Picking a crystal by its work function from films with (100) faces that contain phosphorus

Here the search runs over crystals, not settings: 13 films with (100) faces that contain phosphorus, each calculated in turn with r2SCAN in VASP 6.6.1, until one has a work function of 5.39 eV within 0.10 eV. We start from the mean nearest-neighbour distance values of the candidates, which come from earlier calculations:

| candidate | crystal structure | film | mean nearest-neighbour distance (Å) |
|---|---|---|---|
| B3P2N(100) | Imm2 | 4.5 Å | 1.66 |
| CrP2(100) | C2/m | 10.6 Å | 2.30 |
| NiSi2P3(100) | Imm2 | 3.5 Å | 2.21 |
| SrSnP(100) | P4/nmm | 8.6 Å | 2.63 |
| P3N5(100) | Imm2 | 5.2 Å | 1.56 |
| NbP2(100) | C2/m | 11.6 Å | 2.41 |
| K2PbPCl(100) | Cmmm | 6.5 Å | 2.98 |
| GaRu2P(100) | P2_1 | 14.1 Å | 2.33 |
| ZrCuSiP(100) | P4/nmm | 3.6 Å | 2.37 |
| PdP2(100) | C2/c | 11.8 Å | 2.24 |
| LuCoCuP2(100) | I-4m2 | 3.8 Å | 2.27 |
| KNi2Sb2P2(100) | Immm | 12.6 Å | 2.42 |
| NbAsP(100) | C2/m | 15.8 Å | 2.46 |

In earlier results for films with (100) faces that contain phosphorus, the work function mostly falls as the mean nearest-neighbour distance rises, so a larger mean nearest-neighbour distance points to a smaller work function. This guides our choice.

We start with NbP2(100). Its work function comes out as 3.71 eV. Too low. We pick a crystal with a smaller mean nearest-neighbour distance, B3P2N(100) (1.66 Å), and get 5.82 eV. The result is above the target, so we move to a larger mean nearest-neighbour distance. The crystal NiSi2P3(100), at 2.21 Å, gives 5.36 eV. That is close enough to the target of 5.39 eV, so this crystal is the answer.